At which biaxial strain in the (001) plane does the strain normal to the plane of Ru2P (Pnma) come to 0.6 %, within 0.1 %? The following runs with PBEsol in Quantum ESPRESSO 7.5 settle this. The available settings are -1, -0.5, +0.5 and +1 %. Calculations at any other setting cannot be requested.

At +0.5 %, the first calculation gives -0.6 %.
So far the result is too low, and a crystal that is stretched in a plane usually gets thinner across it. The search therefore moves to -0.5 %, on the side that corrects this, and obtains 0.6 %.
Since this is close enough to 0.6 %, within the tolerance, no further runs are needed. The search took two runs in total.